Which biaxial strain in the (111) plane yields the wanted volume per atom for CeO2 (fluorite)

At what biaxial strain in the (111) plane does CeO2 (fluorite) have a volume per atom of 13.529 Å³, within 0.007 Å³? CHGNet 0.3.0+D3(BJ) runs in the chgnet package are used to find out. Runs are possible only at 0, +0.5, +1 and +1.5 %.

A first calculation at 0 % returns 13.383 Å³. Current value: too low. It is known that stretching a crystal usually gives it more volume. Accordingly, +0.5 % comes next and gives 13.430 Å³.

From the last two runs, a linear estimate gives roughly +1.55 %. +1.5 % is the nearest setting on offer, and it yields 13.529 Å³. This lies within the tolerance. Done in three runs.